The task here is to find, among 12 crystals of space group I-4m2, a crystal whose density is 5.4 g/cm³ within 0.1 g/cm³. Each candidate is calculated in turn with MACE-MPA-0 in MACE.

The mean atomic mass of each candidate is already known and is listed in the table below.

```
candidate,mean atomic mass (u)
CsCoCuS2,63.9
Al2GaP3,36.1
NbAlSi2O8,25.3
Cd3SeS2,80.1
ZrHfTi2O8,41.1
GaSi,48.9
Mg2Cu3O5,31.9
Ge4TeSeS2,70.2
LaFePtGe2,107.0
YNbSiGeO8,34.2
ZrHfSiSnO8,45.4
In3AsN2,74.6
```

To guide the choice, we rely on earlier results for crystals of space group I-4m2: in these, a higher mean atomic mass is mostly found together with a higher density.

1. We begin with Mg2Cu3O5, whose density comes out at 4.5 g/cm³.
2. We are below the target, so a crystal with a higher mean atomic mass comes next. For ZrHfSiSnO8, with 45.4 u, the value is 6.1 g/cm³.
3. The linear estimate from the last two results is a mean atomic mass of about 39.5 u. Among the remaining crystals, ZrHfTi2O8, with 41.1 u, is nearest, and its value is 5.4 g/cm³.

With this value inside the tolerance, the search is complete after three runs, and this crystal is the one sought.